### Adjusting biaxial strain in the (010) plane to reach a target minimum direct gap in Li5BrCl4 (Immm)

The aim is to find the biaxial strain in the (010) plane at which the minimum direct gap of Li5BrCl4 (Immm) reaches 5.573 eV, within 0.009 eV, using PBEsol calculations in VASP 6.6.1. For now, the runs are limited to the settings -1.2, 0, +1.2 and +2.4 %.

The first run, at 0 %, gives 5.513 eV.

Since the value is too low and a single run gives no direction, −1.2 % is tried next, with a result of 5.570 eV.

With 5.570 eV at −1.2 %, the target of 5.573 eV is met after two runs.